# Finding the share of Y replaced by Lu that gives YPtSb (half-Heusler) the lattice parameter a we want

For YPtSb (half-Heusler), we look for the share of Y replaced by Lu that brings the lattice parameter a to 6.504 Å, within 0.004 Å. Each run uses PBEsol in GPAW 26.7.0. Here the calculations cover 0, 25, 50, 75 and 100 % and no other settings.

The first run, at 0 %, gives 6.523 Å. Starting at an end of the range, we get a value that is too high. That leaves one direction to search in. 50 % comes next and gives 6.486 Å. A straight line through the last two runs hits the target at about 26 %. The nearest setting we can use is 25 %, and it gives 6.505 Å. We now hit 6.504 Å within the tolerance, which finishes the search after three runs.